# A wanted elastic constant C13 among crystals that contain carbon: search notes

Aim: find which of 13 crystals that contain carbon reaches an elastic constant C13 of 38.48 GPa, give or take 7.00 GPa. Method SevenNet-l3i5, program SevenNet, one crystal at a time.

I collect the formation energy of each candidate from earlier calculations in the table below.

| candidate | formation energy (eV/atom) |
|---|---|
| TaNbVC3 (I4mm) | −0.514 |
| Hf3C2N (I4/mmm) | −1.316 |
| ZrHf4CN4 (R3m) | −1.651 |
| Nb3CN2 (P-6m2) | −0.737 |
| TaCrC2 (R-3m) | −0.225 |
| Ta3Mo3Si2C4 (P-3m1) | −0.317 |
| HfWCN (P3m1) | −0.701 |
| HfTaSiC (R3m) | −0.701 |
| HfTi2C3 (I4/mmm) | −0.874 |
| Zr3Mo3Si2C4 (P-3m1) | −0.477 |
| GeSiC2 (R3m) | 0.070 |
| GeSn2C (R3m) | 0.401 |
| In2CO (R3m) | −0.179 |

I go by a trend from earlier results for crystals that contain carbon: the ones with a higher formation energy mostly have a lower elastic constant C13. I start with Nb3CN2: 187.12 GPa. That is above the target. I move to a higher formation energy and take GeSn2C (0.401 eV/atom), which gives 16.96 GPa. Drawing a straight line through the last two points, I expect the target near a formation energy of 0.257 eV/atom. I take GeSiC2 (0.070 eV/atom) and get 77.74 GPa. No match found. I made three runs in total. The data so far and the search rule suggest the crystal should have a formation energy from 0.070 eV/atom to 0.401 eV/atom, but every candidate left untried falls outside that range. The closest was GeSn2C (16.96 GPa).